Out of 14 crystals of three elements, we look for a crystal whose effective hole mass comes to 1.9 mₑ, allowing 0.1 mₑ. Its effective hole mass is computed candidate by candidate with r2SCAN in GPAW. Before these calculations, the crystal structures had been relaxed with a different method, namely PBEsol.

Earlier calculations give the minimum direct gap of each candidate, and these values are listed in the table below.

```
candidate  structure  minimum direct gap (eV)
AlGaO3           R3m                      3.7
AlInO3      P6_3/mmc                      3.3
AlGa2As3       I-4m2                      1.4
LuScO3          P3m1                      4.4
GaAgTe2        I-42d                      0.8
Sc2GaN3        P-3m1                      2.4
CaCrO4      I4_1/amd                      2.5
TiSnO3          P4mm                      2.4
Zn4SeS3         P3m1                      2.2
LuTaO4          P2/c                      4.9
Y3TaO7        C222_1                      4.3
GaInP2            Cm                      1.6
Ga2InP3           Cm                      1.5
Sc5AlN6           Cm                      2.0
```

Earlier results for crystals of three elements show that those with a larger minimum direct gap mostly have a larger effective hole mass as well. This trend guides the choice of which candidate to try next.

For the first candidate, LuScO3, the effective hole mass is found to be 0.9 mₑ.

Since the value lies below the target, we turn to a crystal with a larger minimum direct gap, namely LuTaO4 with 4.9 eV, and obtain 2.0 mₑ.

With that, the search is over, since this crystal matches the target within the tolerance after two runs.